**Which of the films with (11-20) faces has the wanted ionisation energy**

Among 10 films with (11-20) faces, we look for an ionisation energy of 5.34 eV, within 0.04 eV. Calculations with PBE in GPAW 26.7.0 test the candidates one after another. Each crystal structure was first relaxed with PBEsol, then used in these calculations. Earlier calculations give the band gap of each candidate. The table lists them.

| candidate | crystal structure | film | band gap (eV) |
|---|---|---|---|
| Al4Ga2Sb3As3(11-20) | – | 9 Å, As at the surface | 0.82 |
| In2CS(11-20) | R3m | 7.6 Å | 0.60 |
| In2SbAs(11-20) | R3m | 8.9 Å | 0.76 |
| Ga2InSb2As(11-20) | P3m1 | 8.6 Å | 0.76 |
| MgZn2Te3(11-20) | P3m1 | 4.4 Å | 2.72 |
| Cd2PI(11-20) | P3m1 | 4.3 Å | 2.37 |
| Al3SbAs2(11-20) | P3m1 | 8.3 Å | 0.87 |
| LiNbO3(11-20) | R-3 | 10.4 Å | 3.74 |
| GaBSb2(11-20) | P3m1 | 7.9 Å | 0.38 |
| Al2AsP(11-20) | R3m | 7.9 Å | 1.22 |

For films with (11-20) faces, earlier results help. When the band gap is larger, the ionisation energy is mostly higher as well. The choice follows this trend.

We start with Al4Ga2Sb3As3(11-20). The result is 4.92 eV.

That is too low. So a crystal with a larger band gap comes next: Al2AsP(11-20), whose band gap is 1.22 eV. It gives 5.55 eV.

The linear estimate is a band gap of about 1.09 eV. Nearest among the rest is Al3SbAs2(11-20), with 0.87 eV. Its result is 5.10 eV.

After three runs, no match has turned up. The guiding rule, together with these results, places the wanted band gap between 0.87 eV and 1.22 eV. No candidate left to try lies inside that window. Of all the crystals computed, Al2AsP(11-20) came nearest, with 5.55 eV.